### Searching crystals that contain tungsten for a wanted Fermi velocity

To find which of 9 crystals that contain tungsten comes within 0.1 ×10⁵ m/s of a Fermi velocity of 7.3 ×10⁵ m/s, I ran PBE in GPAW for one candidate at a time. The structures used here were relaxed beforehand with PBEsol. Each candidate's mean atomic mass is known beforehand and listed here.

```
candidate  structure  mean atomic mass (u)
TaWSi           P3m1                   131
AgW             Cmme                   146
Nb2WMo          Cmmm                   116
TaWMo2       Heusler                   139
WMo             Cmmm                   140
HfWN2           P3m1                    98
NbWC2           Pmm2                    75
TiW             Cmmm                   116
WMo3            Immm                   118
```

The choice of candidates rests on earlier results for crystals that contain tungsten: those with a higher mean atomic mass mostly have a higher Fermi velocity.

For Nb2WMo, the first candidate, the result is 6.9 ×10⁵ m/s.

That is too low, so the next candidate has a higher mean atomic mass: WMo3, at 118 u. It gives 7.3 ×10⁵ m/s.

This is the crystal I was looking for, so the search ends here.